# Which of the point defects in crystals that contain nitrogen has the wanted defect formation energy

Below, 13 point defects in crystals that contain nitrogen are examined one at a time until one has a defect formation energy within 0.30 eV of 3.14 eV. Each defect formation energy is calculated with PBE in VASP 6.6.1.

For each candidate, the outward shift of the neighbours from earlier calculations is as follows.

```
candidate   crystal structure                                               defect  mean outward shift of neighbours (Å)
Zr2AlN               P6_3/mmc                          N vacancy, cell of 31 atoms                                   0.1
BN                   wurtzite                          B vacancy, cell of 35 atoms                                   0.2
Ti2NbCN2                 P3m1                         Nb vacancy, cell of 23 atoms                                   0.0
YScAlN3                  C2/m    Al-on-Sc antisite (site 2 of 2), cell of 36 atoms                                  −0.1
ScAl2InN4                P3m1  N vacancy (next to 3 Al and 1 Sc), cell of 31 atoms                                   0.0
Hf5N5O2                  C2/m   Hf vacancy (next to 5 N and 1 O), cell of 35 atoms                                   0.2
Al2GaIn3N6               P3m1  N vacancy (next to 1 Ga and 3 In), cell of 35 atoms                                  −0.1
ZrHf3N4                P4/mmm  N vacancy (next to 5 Hf and 1 Zr), cell of 31 atoms                                   0.0
Sc4InN5                  C2/m           Sc vacancy (site 1 of 2), cell of 29 atoms                                   0.2
In3AsPN                  P3m1                         As vacancy, cell of 23 atoms                                  −0.2
Al3InN4                    Pm            N vacancy (site 3 of 4), cell of 31 atoms                                   0.0
Al6C3N2                  R-3m                          N vacancy, cell of 32 atoms                                   0.1
Si3Ge3N8                   R3                         Si vacancy, cell of 27 atoms                                   0.2
```

We rely on a trend seen in earlier results for point defects in crystals that contain nitrogen. Those with a larger outward shift of the neighbours mostly have a higher defect formation energy.

First we calculate the Si vacancy in Si3Ge3N8, which gives 9.63 eV. Since the result exceeds the target, the next choice is the Al-on-Sc antisite in YScAlN3, whose outward shift of the neighbours of −0.1 Å is smaller. It yields 1.89 eV. Since the value falls short of the target, the Nb vacancy in Ti2NbCN2 was taken next because of its larger outward shift of the neighbours of 0.0 Å. The result is 3.20 eV. This is the crystal we were looking for, and the search ends here.